### Looking through films with (111) faces for a set value of work function

We are looking for a crystal with a work function of 3.885 eV, give or take 0.090 eV, among 10 films with (111) faces. Each candidate is calculated in turn with PBE, using VASP.

The mean nearest-neighbour distance of each candidate is known from earlier calculations:

| candidate | crystal structure | film | mean nearest-neighbour distance (Å) |
|---|---|---|---|
| Al2Pd(111) | antifluorite | 17.2 Å | 2.542 |
| Fe2Ni3Pt3(111) | – | 8 Å, Pt at the surface | 2.491 |
| Ni2Cu3Pt(111) | – | 13 Å, Pt at the surface | 2.366 |
| AlGaAu(111) | – | 7 Å, Al at the surface | 2.624 |
| K(111) | bcc | 12.1 Å | 4.460 |
| Ir2P(111) | antifluorite | 19.4 Å | 2.406 |
| Be2B(111) | antifluorite | 15.8 Å | 1.949 |
| La3Sn(111) | Cu3Au type | 11.7 Å | 3.426 |
| ZrIr3(111) | Cu3Au type | 6.9 Å | 2.752 |
| Tl(111) | bcc | 5.7 Å | 3.352 |

Previous results suggest that, for films with (111) faces, the work function is mostly smaller where the mean nearest-neighbour distance is larger. Candidates are picked with this in mind.

1. We begin with Fe2Ni3Pt3(111). Its work function is calculated as 5.353 eV.
2. Too high. Moving to a larger mean nearest-neighbour distance, we try La3Sn(111) (3.426 Å), which gives 3.051 eV.
3. By a linear estimate the target sits at a mean nearest-neighbour distance of about 3.087 Å, so the next candidate is Tl(111), with 3.352 Å, the nearest of those left. Result: 3.682 eV.
4. Below target, hence a candidate with a smaller mean nearest-neighbour distance: ZrIr3(111), with 2.752 Å, giving 4.821 eV.

Search ended with nothing in range. To reach 3.885 eV, the crystal would need a mean nearest-neighbour distance somewhere between 2.752 Å and 3.352 Å, judging by the results so far and the rule we have followed. No untried candidate falls there. Best result: 3.682 eV, for Tl(111).